At which biaxial strain in the (0001) plane does the density of AlB2PN2 (P3m1) reach 3.276 g/cm³, within 0.008 g/cm³? We answer this with r2SCAN calculations in GPAW 26.7.0. Only the settings -3, -2, -1 and 0 % are available for runs.

Starting at 0 %, the result is 3.106 g/cm³. So far the result is too low. It is known that stretching a crystal usually lowers its density, so -1 % is the next setting to try. It gives 3.161 g/cm³. A straight line through the two latest runs hits the target near -3.1 %, so the next run is at -3 %. It gives 3.271 g/cm³. That is close enough to the target of 3.276 g/cm³, and no further runs are needed.